We look for the pressure that brings the lattice parameter c of B2PN (P-6m2) to 6.90 Å, allowing a deviation of 0.03 Å. Each run uses PBE+D3(BJ) in VASP 6.6.1. The available settings are 0, 1, 2 and 3 GPa, and no other values can be run.

At 0 GPa, the first calculation gives 7.16 Å. The value so far is too high. Since pressure usually shortens the lattice parameters, the next setting to try is 2 GPa, which gives 6.73 Å. From a straight line through the two latest points, the target should be near 1.2 GPa. At 1 GPa, the nearest possible setting, we get 6.91 Å. That result is close enough to 6.90 Å, and the search stops after three runs.